**Finding the biaxial strain in the (100) plane that gives MgZnO2 (I-42d) a target in-plane stress**

For MgZnO2 (I-42d), the biaxial strain in the (100) plane is varied until the in-plane stress reaches −0.4 GPa within 0.1 GPa. All runs use PBE+D3 in SIESTA. Only the settings -1, -0.5, +0.5 and +1 % are supported for runs.

The search starts at −1 %, where the result is −1.0 GPa.

The current value is too low. Since more stretching needs more tensile stress, the next run uses −0.5 %, which gives −0.4 GPa. This is within the tolerance of the target, and the search ends after two runs.